### Searching crystals with the Heusler structure that contain antimony for a target maximum zone-centre phonon frequency without LO shift

Among 10 crystals with the Heusler structure that contain antimony, the aim is to find one with a maximum zone-centre phonon frequency without LO shift of 153.1 cm⁻¹, within 2.0 cm⁻¹, by calculating the maximum zone-centre phonon frequency without LO shift with PET-OMat-S in UPET for one candidate after another. The table below lists the mean atomic mass, already known, for each candidate.

| candidate | mean atomic mass (u) |
|---|---|
| MnCu2Sb | 76 |
| MnPd2Sb | 97 |
| VNi2Sb | 73 |
| FeNi2Sb | 74 |
| Ni2WSb | 106 |
| Ca2HgSb | 101 |
| Ba2AgSb | 126 |
| MnNi2Sb | 74 |
| MnPt2Sb | 142 |
| MgNi2Sb | 66 |

Among crystals with the Heusler structure that contain antimony, a higher mean atomic mass has mostly gone with a lower maximum zone-centre phonon frequency without LO shift in earlier results, and this guides the search.

The first candidate is FeNi2Sb, and its maximum zone-centre phonon frequency without LO shift comes out as 187.3 cm⁻¹.

With the result above the target, MnPd2Sb is chosen for its higher mean atomic mass of 97 u. It gives 150.4 cm⁻¹.

With the result below the target, MnCu2Sb is chosen for its lower mean atomic mass of 76 u. It gives 153.2 cm⁻¹.

Since this is within the tolerance of the target value, this crystal is the one that was looked for, found after three runs.